Pressure as a means of setting the volume per atom of HfSiO4 (P-3m1)

At which pressure does the volume per atom of HfSiO4 (P-3m1) reach 22.460 Å³, within 0.020 Å³? Calculations with CHGNet 0.3.0 in the chgnet package are used to answer this. Calculations are available at 0, 0.5, 1 and 2 GPa and at no other settings.

We begin at 0 GPa, where the calculation yields 22.572 Å³.
So far the result is too high. It is known that pressure lowers the volume per atom, and this points the search toward 0.5 GPa. The value there is 22.466 Å³.
This lies within the tolerance of the target, and the search ends after two runs.